The question is which of 11 crystals that contain sulfur has a density of 6.613 g/cm³, within 0.100 g/cm³. The density is calculated for one candidate at a time with PET-OMat-S in UPET 0.3.1. The table below lists the mean atomic mass of each candidate, which is known in advance.

```
candidate,mean atomic mass (u)
CuBS2 (R3m),35
SnPb2TeS2 (Imm2),121
CaZn3SeS3 (P3m1),51
Na2SO4 (Cmcm),20
Fe4Te3S5 (R3),64
Hg4PbS5 (Imm2),117
LiGaTeS (Aem2),59
InAuTeS (I2_12_12_1),118
Co5CuS8 (F-43m),44
Sn5Te4S (I4/mmm),114
Sr2InPS6 (Pmm2),51
```

Among crystals that contain sulfur, the earlier results show a trend: a higher mean atomic mass mostly comes with a higher density. This tells us where to look.

Starting with Sn5Te4S, the calculated density is 6.008 g/cm³.

The value is below the target. A crystal with a higher mean atomic mass is needed, so I took SnPb2TeS2 (mean atomic mass of 121 u), and it gives 6.839 g/cm³.

A linear estimate based on the last two results points to a mean atomic mass of around 119 u. I took InAuTeS, whose mean atomic mass of 118 u is closest, and got 6.673 g/cm³.

So this is the one, and the search ends after three runs.